# Adjustment of the density of Hf2Ti5IrSi8 (Pm) by variation of the biaxial strain in the (010) plane

It is to be determined at which biaxial strain in the (010) plane a density of 6.97 g/cm³ ± 0.01 g/cm³ is obtained for Hf2Ti5IrSi8 (Pm). PBEsol calculations are run in the unnamed code for this. Only the settings 0, +1.2, +2.4 and +3.6 % can be used for the runs.

A starting run at +2.4 % yields 6.87 g/cm³. It is known that stretching a crystal usually lowers its density. With the current value too low, the search was therefore moved to 0 %, which gave 7.06 g/cm³. A straight line through the last two runs reaches the target at about +1.1 %. The nearest available setting, +1.2 %, gives 6.97 g/cm³. With this, the target of 6.97 g/cm³ is met within the tolerance, and the search is ended.